Biaxial strain in the (111) plane as a route to a target strain normal to the plane in C (diamond)

Task: find the biaxial strain in the (111) plane that gives C (diamond) a strain normal to the plane of -0.164 %, within 0.020 %. The answer comes from PBEsol calculations done in Quantum ESPRESSO. A run can be set up at -1.5, -0.75, +0.75 and +1.5 %, but not at any other setting.

At +0.75 %, the first value is -0.078 %. So far the result is too high. It is known that a crystal that is stretched in a plane usually gets thinner across it. This points to +1.5 % as the next setting, which gives -0.155 %. This is within the tolerance, and the search ends after two runs.